The aim is to find the shear strain between [11-20] and [1-100] that brings the band gap of La2O3 (P-3m1) to 5.224 eV, to within 0.004 eV. Each run is a calculation with HSE06 in VASP 6.6.1. Calculations are available only at 0, +1.8, +3.6 and +5.4 %.

At 0 %, the first calculation gives 5.311 eV. At the first setting, which lies at the edge of the range, the value was too high. The search continues on the only side left, with +3.6 %, and the result is 5.256 eV. A linear estimate from the two latest runs gives about +5.7 %. Running at +5.4 %, the closest available setting, yields 5.226 eV. Since the value is now within the tolerance, no further runs are needed. The search took three runs in all.